For a set of 11 crystals that contain titanium, a candidate with a density of states near the Fermi level of 0.54 states/eV per atom, within 0.03 states/eV per atom, was sought. The calculations were performed with FLEUR and PBEsol, one candidate at a time. The crystal structures had been relaxed beforehand with LDA.

For each candidate, the mean atomic mass is already known and is given in the table below.

| candidate | mean atomic mass (u) |
|---|---|
| TiFeRhRe (P4mm) | 98.2 |
| Ti3Co3Si2Ge (P-6) | 49.9 |
| TiSi (Pnma) | 38.0 |
| HfTiVO6 (P3m1) | 41.5 |
| Ti2NiPtSi4 (Pm) | 57.7 |
| TiSi (Cmmm) | 38.0 |
| ZrTi3Si4 (Pmm2) | 43.4 |
| ZrTiW2Si4 (Pmm2) | 77.4 |
| Ti4Si3Ge (Cmmm) | 43.5 |
| TiMo (Cmme) | 71.9 |
| Ti2InAg (P4mm) | 79.6 |

The choice of the next candidate was based on earlier results for crystals that contain titanium, according to which a higher mean atomic mass is mostly accompanied by a higher density of states near the Fermi level.

The first candidate was ZrTi3Si4, for which a density of states near the Fermi level of 0.45 states/eV per atom was obtained. The result lay below the target. Accordingly, a candidate with a higher mean atomic mass was selected, namely Ti3Co3Si2Ge (49.9 u), which gave 0.75 states/eV per atom. A straight line through the last two results put the target at a mean atomic mass of about 45.4 u. Of the candidates left, Ti4Si3Ge came nearest, at 43.5 u, and gave 0.56 states/eV per atom. With this value, the crystal sought was found, and no further candidates were examined.